The question addressed is at which pressure the density of Ba3Au2 (R-3) reaches 7.5 g/cm³, within 0.1 g/cm³. This is answered by PBEsol calculations in the unnamed code. Only the settings 0, 1, 2 and 3 GPa are available for the runs.

A first run was made at 3 GPa, giving 8.3 g/cm³. It is known that pressure raises the density. As the current value is too high, 2 GPa is chosen for the next run, and a value of 8.0 g/cm³ is obtained. Drawing a straight line through the last two results gives about 0.3 GPa for the target. At 0 GPa, the nearest setting available, 7.5 g/cm³ was found. The value is accepted, since it falls within the tolerance of the target. The search ends after three runs.